### Tuning the mean nearest-neighbour distance of MnFe2 (Fmmm) by biaxial strain in the (001) plane

The question is at which biaxial strain in the (001) plane the mean nearest-neighbour distance of MnFe2 (Fmmm) comes to 2.2880 Å to within 0.0050 Å. It is answered by calculations with PBEsol in VASP. The protocol allows calculations at -4.5, -3, -1.5 and 0 % and at no intermediate or further settings.

Starting at -3 %, the calculation yields 2.3218 Å. At this stage the result is too high, and stretching a crystal usually moves its atoms apart. Setting -4.5 % is therefore run next. It gives 2.2859 Å. This meets the target of 2.2880 Å within the tolerance, and the search stops here. An interpolation between runs places the exact value of 2.2880 Å at about -4.41 %.